**Search among crystals that contain gallium for a target minimum direct gap**

The question was which of 13 crystals that contain gallium had a minimum direct gap of 1.6 eV, within 0.1 eV. It was answered by PBE calculations in GPAW, one candidate after another. The crystal structures had been relaxed with PBEsol before these calculations. The table below gives the known mean atomic mass of each candidate.

```
candidate     structure  mean atomic mass (u)
Mg2Sc2AlGaO8         Pm                 25.94
Ga2CdO4             R3m                 45.12
GaAlN2           Pmc2_1                 31.18
Sc2GaN3           P-6m2                 33.61
Ga2InAs2P          Imm2                 72.51
Al3Ga3As4P2        P3m1                 54.31
YSc2Ga3N6            Cm                 39.34
AlGa2SbAs2       Pmn2_1                 73.01
Ga2HgS4             I-4                 66.90
Al5GaAs2N4         P31m                 34.21
Zn2Ga2O5       P6_3/mmc                 38.91
AlGa2In3As6        C222                 80.03
AlGa5As6           P31m                 68.76
```

Earlier results for crystals that contain gallium showed that those with a higher mean atomic mass mostly had a smaller minimum direct gap. This guided the choice of candidates. Al3Ga3As4P2 was taken as the first candidate. Its minimum direct gap was 1.1 eV. The value fell short of the target, so the search moved to a lower mean atomic mass, taking Ga2CdO4 (45.12 u). It gave 1.6 eV. The search ended here, since this crystal was the one being looked for.